Finding the share of Te replaced by Se that gives Ag2As2Te3S3 (Cm) a chosen lattice parameter a

The share of Te replaced by Se is adjusted until the lattice parameter a of Ag2As2Te3S3 (Cm) lies within 0.02 Å of 11.17 Å. Each run uses PBEsol as implemented in the unnamed plane-wave code. The calculations are available only at the following settings: 0, 33.3, 66.7 and 100 %.

A first calculation is made at 100 %. It yields 11.04 Å. The first run was made at an extreme setting. Its result was too low. This left only the settings on one side as candidates. The next choice was 66.7 %, which gave 11.17 Å. The target was 11.17 Å, and this result lies within the tolerance. The search therefore ends.